A maximum zone-centre phonon frequency without LO shift to order: choosing from crystals of space group P4/mmm

The task: find among 15 crystals of space group P4/mmm one whose maximum zone-centre phonon frequency without LO shift is 223.95 cm⁻¹, within 20.00 cm⁻¹. I worked through the candidates one at a time with SevenNet-l3i5 in SevenNet 0.13.0. I started from earlier calculations, which provide the volume per atom of every candidate, as listed below.

```
candidate	volume per atom (Å³)
Ti2MnFe	13.1
Ru2SiGe	13.3
Zn6TeSe2S3	19.0
La2TiFeO6	12.5
LaTi2BiO6	12.4
LiLaTa2O6	13.1
Ca2NbRuO6	12.8
TiMnCd2O6	11.4
NbAlPb2O6	12.7
Cs2HgPBr6	34.5
MgPbSeS	24.6
ZnGaCu2	13.4
BaHf2SnO6	14.5
Mg4GeSn	24.2
Mg6TeSe2S3	20.4
```

Among crystals of space group P4/mmm, earlier results suggest that a larger volume per atom mostly goes with a lower maximum zone-centre phonon frequency without LO shift. That gave me a way to choose. I began with LiLaTa2O6 and got 691.32 cm⁻¹. The value is too high, so the next candidate has a larger volume per atom: MgPbSeS, at 24.6 Å³, giving 185.53 cm⁻¹. The linear estimate from the last two results is a volume per atom of about 23.7 Å³. Mg4GeSn, with 24.2 Å³, is nearest among those left and gives 218.87 cm⁻¹. This crystal fits the target of 223.95 cm⁻¹, and I stopped there after three runs.